Calculations with r2SCAN in VASP 6.6.1, one candidate at a time, should find which of 12 crystals that contain scandium has an effective electron mass of 0.63 mₑ within 0.04 mₑ. PBE provides the relaxed crystal structures that these calculations start from.

For each candidate, the band gap is already known from earlier calculations:

| candidate | band gap (eV) |
|---|---|
| Sc2AlN3 (I-4m2) | 2.493 |
| ScAlBi2O6 (P4/mmm) | 1.137 |
| LuY2ScO6 (R3) | 5.189 |
| Sc5In3N8 (Pmm2) | 1.332 |
| Sc2PbTe4 (Pnma) | 0.874 |
| Sc3In2N5 (I4/mmm) | 0.878 |
| YSc2InN4 (R3m) | 1.162 |
| ScAlN2 (P-4m2) | 2.592 |
| LuSc2AlO6 (R3) | 4.908 |
| ScTaO4 (I4_1md) | 3.625 |
| Sc2AlInN4 (Pmmm) | 1.278 |
| LuScAl2O6 (I-42m) | 3.564 |

The choice follows a trend from earlier results for crystals that contain scandium: those with a larger band gap mostly have a larger effective electron mass. A first calculation for LuSc2AlO6 yields 1.92 mₑ. Since the value is too high, we choose Sc2PbTe4, with a smaller band gap of 0.874 eV. The calculation gives 0.51 mₑ. From a straight line through the last two results, the target corresponds to a band gap of about 1.217 eV. Of the crystals left, YSc2InN4 (1.162 eV) fits best and returns 0.44 mₑ. Here the rule of thumb fails: YSc2InN4 moves away from the target, which shows that the band gap is only part of the picture. Since the value is too low, we choose Sc2AlInN4, with a larger band gap of 1.278 eV. The calculation gives 0.32 mₑ. Against the rule of thumb, Sc2AlInN4 takes us further from the target. The band gap does not decide the outcome alone. Since the value is too low, we choose ScAlN2, with a larger band gap of 2.592 eV. The calculation gives 0.62 mₑ. This value meets the target of 0.63 mₑ, so the search has found its crystal.